**Finding the right biaxial strain in the (111) plane for the Fermi velocity of Ti (fcc)**

At what biaxial strain in the (111) plane does the Fermi velocity of Ti (fcc) reach 3.386 ×10⁵ m/s, within 0.007 ×10⁵ m/s? Calculations with r2SCAN in the unnamed code answer the question. Runs were possible at a fixed set of values, namely -0.8, 0, +0.8 and +1.6 %.

At +0.8 %, the first calculation yields 3.426 ×10⁵ m/s.
That is too high. A single run does not show which way to go, so a second run follows at 0 %. It gives 3.472 ×10⁵ m/s.
Drawing a straight line through the last two results points to about +1.50 %. The closest setting we can use is +1.6 %. It gives 3.388 ×10⁵ m/s.
This result is close enough to the target of 3.386 ×10⁵ m/s. The search is over after three runs.